**A target elastic constant C12 among crystals with the Heusler structure**

Among 13 crystals with the Heusler structure, I looked for one with an elastic constant C12 of 146.2 GPa, within 5.0 GPa. I calculated the elastic constant C12 with PBEsol in VASP, one candidate at a time.

The table below lists the volume per atom of each candidate, taken from earlier calculations.

| candidate | volume per atom (Å³) |
|---|---|
| CrAlFe2 | 10.953 |
| LiMg2Pt | 16.121 |
| LiSnPb2 | 26.196 |
| CuPd2Ge | 13.672 |
| Ga2CoRu | 12.492 |
| HfGaAu2 | 17.484 |
| MgCdAg2 | 17.858 |
| MnCo2Ge | 11.290 |
| NiAg2Ru | 14.550 |
| MgInNi2 | 14.181 |
| NbWMo2 | 15.869 |
| LiNi2Si | 10.290 |
| LiZn2Rh | 13.094 |

Earlier results show that, among crystals with the Heusler structure, a larger volume per atom mostly goes with a lower elastic constant C12. This guided which candidate I tried next. First I calculated LiZn2Rh and got 110.8 GPa. The value lies below the target, so I went on to LiNi2Si, whose volume per atom is smaller (10.290 Å³). It gave 146.0 GPa. The value is close enough to 146.2 GPa, so this crystal is the one I wanted, found after two runs.